Searching crystals of three elements for a given effective electron mass

This section searches 10 crystals of three elements for an effective electron mass of 0.29 mₑ, with a tolerance of 0.03 mₑ. The calculations use PBE in GPAW and proceed candidate by candidate. Before these calculations, the structures were relaxed with rev-vdW-DF2.

The minimum direct gap of each candidate has been calculated before. The table that follows reports these results.

| candidate | structure | minimum direct gap (eV) |
|---|---|---|
| MoTeSe | P6_3mc | 1.219 |
| Ga2PI | R3m | 0.986 |
| Sc4GeTe7 | P-3m1 | 1.018 |
| CdPbBr4 | P2/m | 3.007 |
| SrSnS3 | R3m | 0.586 |
| Ge3SnSe4 | Pm | 0.809 |
| CdGe2Cl6 | P-3m1 | 2.770 |
| Ge3SnI8 | P-6m2 | 2.027 |
| GeSnS2 | Pmc2_1 | 1.181 |
| Ge3SnBr8 | P-6m2 | 2.227 |

The choice is guided by a trend seen in earlier results for crystals of three elements. In these, the effective electron mass is mostly larger where the minimum direct gap is larger.

A first calculation for Ge3SnBr8 gives an effective electron mass of 1.29 mₑ. Since the value is too high, the next candidate should have a smaller minimum direct gap. For Ge3SnSe4 (0.809 eV), the result is 0.22 mₑ. The last two results define a straight line. It reaches the target at a minimum direct gap of roughly 0.902 eV, so Ga2PI, at 0.986 eV, is next. Its value is 0.31 mₑ. The result falls within the tolerance around the target. This crystal is therefore the one looked for, found after three runs.